# Which of the crystals that contain gallium comes closest to the wanted band gap

This search runs through 9 crystals that contain gallium to find a band gap of 1.08 eV, allowing 0.20 eV. Calculations with mBJ in VASP 6.6.1 are done for one crystal at a time. Relaxation of the structures was done separately, with PBEsol, before the present calculations. For all candidates, the mean atomic mass is known in advance. The values are as follows.

```
candidate,structure,mean atomic mass (u)
Mg2Al3GaO8,Cm,23.4
GaInTl2Se4,I-42m,113.6
MgZnGa4O8,F-43m,35.5
NaGaH4,P4_2/nmc,16.1
AlGa3O6,Cm,33.2
ScGa2InO6,Cm,39.5
Mg3ScGaO6,R3m,25.8
ScGaO3,R3c,32.5
AlGaIn2Te6,P1,109.2
```

In earlier results for crystals that contain gallium, the mean atomic mass and the band gap mostly move in opposite directions: a higher mean atomic mass comes with a smaller band gap. The search uses this.

Mg2Al3GaO8 is calculated first and gives a band gap of 5.53 eV.

A value above the target calls for a higher mean atomic mass. The choice is GaInTl2Se4, whose mean atomic mass is 113.6 u, and its result is 1.06 eV.

The result matches the target of 1.08 eV within the tolerance. This crystal is the one looked for.